# Screening crystals of space group R-3m that contain tungsten for a target volume per atom

Using PBEsol in Quantum ESPRESSO 7.5, I went through 9 crystals of space group R-3m that contain tungsten one at a time to find one with a volume per atom of 12.471 Å³, allowing 0.200 Å³.

I already had the mean atomic mass for all candidates:

```
candidate   mean atomic mass (u)
LiWO2                       55.7
Zr2VMn4W                    79.6
NbW4                       165.7
Ta2Nb2WSi5                  87.2
WMo4                       113.5
Ti2VMn4W                    68.8
RuWN2                       78.2
Zr2Hf2WC5                   78.3
ZrTaW2N4                    87.0
```

Earlier results for crystals of space group R-3m that contain tungsten showed that those with a higher mean atomic mass mostly had a larger volume per atom, so I used that to guide the choice.

I started with LiWO2, which gave 8.906 Å³.

The result fell short, so the next pick was Ta2Nb2WSi5, which has a higher mean atomic mass (87.2 u). That gave 16.311 Å³.

From a linear estimate based on the last two results, the target corresponded to a mean atomic mass of roughly 70.9 u. The closest remaining candidate was Ti2VMn4W, at 68.8 u, which gave 12.403 Å³.

The result was within the tolerance, so the search among the crystals ended here after three runs.